Calculations with HSE06+D3(BJ) in VASP 6.6.1 are made for one candidate at a time to find which of 13 crystals that contain indium has a minimum direct gap of 0.91 eV to within 0.10 eV. All structures were first relaxed with PBEsol and then used as input. The known mean atomic mass of each candidate is listed below.

| candidate | mean atomic mass (u) |
|---|---|
| InCu7O4 (P2/m) | 52 |
| Al3In2As2P3 (R3m) | 55 |
| GaInCu2O4 (P-3m1) | 47 |
| Al2Ga2InAs5 (I-4m2) | 68 |
| InP (zinc blende) | 73 |
| AlIn4As3N2 (C2) | 74 |
| AlIn2SbAs2 (P3m1) | 88 |
| In2AsP (R3m) | 84 |
| GaInO3 (R-3) | 47 |
| GaInSbP (P3m1) | 84 |
| GaIn2P3 (I-4m2) | 65 |
| GaIn2Sb3 (I-4m2) | 111 |
| GaInCu2O4 (P2/m) | 47 |

Earlier results for crystals that contain indium show that those with a higher mean atomic mass mostly have a smaller minimum direct gap. This guides the choice of candidates.

The first candidate is GaIn2P3. Its minimum direct gap comes out as 1.74 eV. Since the result is above target, In2AsP is chosen for its higher mean atomic mass of 84 u. It gives 0.85 eV. This crystal meets the target, and no further candidates need to be checked.